Calculations with r2SCAN in VASP are used to identify which of 9 sheets that contain selenium has an effective hole mass of 0.32 mₑ, within 0.01 mₑ. The candidates are treated one at a time. Prior to these calculations, all structures were relaxed with PBE. The band gap of each candidate is known from earlier calculations and is listed below.

```
candidate    band gap (eV)
PbSe                  1.62
Ge3PbSe4              1.42
BiSbSe3               0.91
La2MnTe2Se2           1.55
Ge3Pb5Se8             1.46
MnBi2Te2Se2           1.07
MnSb2Te2Se2           0.77
Sb2Se3                0.97
InSbSe3               0.97
```

For sheets that contain selenium, earlier results indicate that the effective hole mass is mostly smaller where the band gap is larger. The choice of the next candidate follows this.

For PbSe, the first candidate, the calculated effective hole mass is 0.15 mₑ. As the value falls short of the target, the next candidate is chosen with a smaller band gap. This is Ge3PbSe4 (1.42 eV), which yields 0.24 mₑ. This is too low, so a crystal with a smaller band gap is taken next: MnBi2Te2Se2, whose band gap is 1.07 eV. It gives 0.32 mₑ. This crystal is therefore the one sought, and the search ends.